## Searching crystals of space group Pnma for a given minimum direct gap

Take 9 crystals of space group Pnma. We're looking for a minimum direct gap of 2.810 eV, to within 0.200 eV. We compute one candidate at a time, with HSE06@PBE in GPAW. Structures first, then these numbers. The structures were relaxed with PBEsol.

For each candidate we already know the mean atomic mass. Here it is:

| candidate | mean atomic mass (u) |
|---|---|
| Al2SiO5 | 20.26 |
| NaLiTe | 52.51 |
| NaTaO3 | 50.39 |
| SrCO3 | 29.53 |
| SnTeO4 | 51.72 |
| BiSbTe3 | 142.71 |
| KNaTe | 63.23 |
| Li2HClO | 13.27 |
| AlHS2 | 23.03 |

Earlier results for crystals of space group Pnma show a pattern. Those with a higher mean atomic mass mostly have a smaller minimum direct gap. We use that to pick the next candidate.

For SrCO3, the minimum direct gap is 6.542 eV. That's our starting point. Above target. Next is KNaTe, whose mean atomic mass is higher, at 63.23 u. We get 2.852 eV. That is within the tolerance of the target. So we have found it, after two runs.